One candidate at a time, AM05 calculations in VASP give the bulk modulus of 12 crystals that contain tin, with the aim of reaching 161 GPa within 6 GPa. For each candidate, the mean nearest-neighbour distance is already known from earlier calculations and is given below.

```
candidate         structure  mean nearest-neighbour distance (Å)
La3SnO                Pm-3m                                2.703
SnO2               P4_2/mnm                                2.071
FeRu2Sn             Heusler                                2.656
Mg2Sn          antifluorite                                2.931
BaSnO3     cubic perovskite                                2.242
SnSe              rock salt                                2.976
ThPdSn         half-Heusler                                2.905
Ba2TiSnO6             Fm-3m                                2.163
SnC             zinc blende                                2.179
ThNiSn         half-Heusler                                2.812
CsSnI3     cubic perovskite                                3.371
SnS               rock salt                                2.873
```

Since earlier results for crystals that contain tin show that those with a larger mean nearest-neighbour distance mostly have a lower bulk modulus, the mean nearest-neighbour distance of each candidate offered a guide to where its bulk modulus would lie.

Starting with Mg2Sn, the calculation gives 43 GPa. With the value too low, a candidate with a smaller mean nearest-neighbour distance follows. SnC, whose mean nearest-neighbour distance is 2.179 Å, gives 136 GPa. The result lies below the target. The next candidate therefore has a smaller mean nearest-neighbour distance: SnO2, at 2.071 Å, which gives 186 GPa. A straight line through the last two results puts the target at a mean nearest-neighbour distance of about 2.125 Å. Of the candidates left, Ba2TiSnO6 comes nearest (2.163 Å), and it gives 160 GPa. This is the crystal sought, since its result meets the target of 161 GPa.